The task is to find, among 12 crystals of space group P4/mmm, a crystal with a mean nearest-neighbour distance of 2.24 Å, to within 0.04 Å. Each candidate is calculated separately with PBEsol in GPAW. The mean atomic mass of every candidate is already known and is listed below.

| candidate | mean atomic mass (u) |
|---|---|
| Sr2CeSnO6 | 53.01 |
| InAg2Sn | 112.32 |
| InAu2Sn | 156.87 |
| ZnRu2Sn | 96.56 |
| BaCaSn2O6 | 51.08 |
| InCu2Sn | 90.16 |
| CsKNa2 | 54.50 |
| Pb2TeSe | 155.24 |
| Sc2ZnSn | 68.50 |
| ZrHfCN | 73.93 |
| CoNiH2 | 29.91 |
| HfTeH2 | 77.03 |

Earlier results for crystals of space group P4/mmm suggest a rule. Those with a higher mean atomic mass mostly show a larger mean nearest-neighbour distance, and this steers the choice.

First we calculate ZrHfCN: the mean nearest-neighbour distance is 2.29 Å.

This is too high, so the next candidate has a lower mean atomic mass: Sc2ZnSn, with 68.50 u. It gives 2.92 Å.

The result for Sc2ZnSn moved away from the target, against the rule of thumb. The mean atomic mass is therefore not all that counts, and the search goes on. We need a lower value and therefore a lower mean atomic mass. The next candidate, CoNiH2 (29.91 u), yields 1.83 Å.

Drawing a straight line through the last two results gives a mean atomic mass of about 44.43 u for the target. Next, then, is BaCaSn2O6 (51.08 u), with 2.19 Å.

The last two results, joined by a straight line, point to a mean atomic mass near 54.02 u. Running CsKNa2, whose mean atomic mass of 54.50 u is the nearest among those left, gives 4.15 Å.

The value is too high. Sr2CeSnO6, with a lower mean atomic mass of 53.01 u, comes next and gives 2.25 Å.

This crystal is the one that was looked for, and the search ends.